**Finding the biaxial strain in the (010) plane at which Mg3Al2N4 (C2/c) reaches a target volume per atom**

Target: a volume per atom of 10.587 Å³ for Mg3Al2N4 (C2/c), within 0.010 Å³. Setting to vary: biaxial strain in the (010) plane. Each value is calculated with PET-MAD-S 1.6 in UPET. Runs are possible only at -2.25, -1.5, -0.75 and 0 %.

First run: 0 %. Result: 10.853 Å³.

The current result is too high. We know that stretching a crystal usually gives it more volume. So we move to −1.5 %. The result there is 10.667 Å³.

A straight line through the last two runs reaches the target at about −2.15 %. The nearest available setting is −2.25 %. It gives 10.582 Å³.

The result lies within the tolerance, so the search is over.